The volume per atom of SiGe (Cm) is to be brought to 21.616 Å³, within 0.020 Å³, by adjusting the pressure. Each setting is calculated with PBE using CP2K. Calculations are available only at the following settings: 0, 0.5, 1 and 1.5 GPa.

The first run, at 0 GPa, gives 22.043 Å³. The next run uses 0.5 GPa and gives 21.896 Å³. This choice follows from the value so far being too high, since pressure lowers the volume per atom.

On a straight line through the two latest runs, the target falls at about 1.45 GPa. At 1.5 GPa, the nearest setting, the value is 21.618 Å³. The result agrees with the target of 21.616 Å³ within the tolerance, so the search stops here.